At which biaxial strain in the (0001) plane does the volume per atom of V2Mo2TeS7 (P3m1) reach 18.042 Å³, within 0.050 Å³? This is answered with PBE+D3(BJ) calculations in VASP 6.6.1. Calculations can be carried out only at the following settings: -2, -1, 0, +1 and +2 %.

The first run, at 0 %, gives 17.590 Å³. So far the result is too low, and stretching a crystal usually gives it more volume. This points to +1 % as the next setting, which yields 17.826 Å³. Using a straight line through the last two runs, the estimate is about +1.9 %. The nearest setting, +2 %, yields 18.070 Å³. The search is complete, since this value is within the tolerance.